At which biaxial strain in the (001) plane does the minimum direct gap of Mg6Zn2Te7Se (Imm2) come to 1.103 eV, within 0.005 eV? This was determined from HSE06@PBE calculations in GPAW 26.7.0. Geometries were taken from a previous relaxation with PBEsol. The available settings are limited to -2.25, -1.5, -0.75 and 0 %.

A first calculation was made at 0 %, giving 1.148 eV. -1.5 % was taken next, giving 1.090 eV. This follows because the first run, made at an extreme setting, was too high, so only settings on one side were left. The target is bracketed by -1.5 % and 0 %. At -0.75 %, which lies between them, 1.113 eV is obtained. Neither -1.5 % nor -0.75 % gives a result within tolerance, although the target of 1.103 eV lies between them and no setting exists in between. The nearer of the two is -0.75 %, at 1.113 eV. Interpolating linearly, the target would be reached at about -1.08 %.